### The biaxial strain in its plane needed for a given film height of ZrPtSe3S (single layer)

Calculations with PBE in GPAW 26.7.0 are used to find at which biaxial strain in its plane the film height of ZrPtSe3S (single layer) equals 3.31 Å, within 0.01 Å. Calculations are available only at -1.5, -0.75, 0, +0.75 and +1.5 %.

The calculation at +0.75 %, the first in the series, gives 3.28 Å.
The result lies below the target. Since one run cannot show the direction, a second one is made at -0.75 %. It yields 3.33 Å.
Drawing a straight line through the last two results puts the target near -0.15 %. The run is made at 0 %, the nearest available setting, and gives 3.31 Å.
Since the value is now within the tolerance, no further runs are needed. The search took three runs in all.

The table below lists all of these runs in the order in which they were made.

\begin{tabular}{lr}
\hline
strain (\%) & height (Å) \\
\hline
0.75 & 3.28 \\
-0.75 & 3.33 \\
0 & 3.31 \\
\hline
\end{tabular}